### Finding the biaxial strain in the (100) plane that gives BaCa2AsP (P4mm) the wanted mean nearest-neighbour distance

At what biaxial strain in the (100) plane does BaCa2AsP (P4mm) reach a mean nearest-neighbour distance of 2.8864 Å, within 0.0020 Å? To find out, I run calculations with PBE in CP2K. For reference, the settings that can be run are -1.6, -0.8, 0, +0.8 and +1.6 %. Values in between cannot be computed directly.

The run at 0 % comes out at 2.8734 Å.
So far the result is too low. It is known that stretching a crystal usually moves its atoms apart. That points to +1.6 % as the next setting, and it gives 2.8878 Å.
The run at +1.6 %, with 2.8878 Å, meets the target. Two runs were needed.
To reach exactly 2.8864 Å, the interpolation between runs suggests about +1.444 %.